Which thickness of a film with (10-10) faces gives NbSiC2 (P6_3mc) the surface energy we want?

I want the surface energy of NbSiC2 (P6_3mc) to come to 1.786 J/m², within 0.009 J/m², and I search for the thickness of a film with (10-10) faces that achieves this with PBEsol calculations in GPAW 26.7.0. You can choose among 5.5, 8.3, 11.1 and 13.9 Å, since these are the settings at which runs can be done.

Starting at 13.9 Å, I obtain 1.603 J/m². Because the first setting was already the last one available in its direction, a value that is too low leaves me with one side to search. I pick 11.1 Å and obtain 1.674 J/m². I keep going the same way, to 8.3 Å, since the last step was right but too short. It yields 1.724 J/m². That step was in the right direction, though too small. At 5.5 Å, further along, I get 1.784 J/m². That is close enough to 1.786 J/m², and the search ends.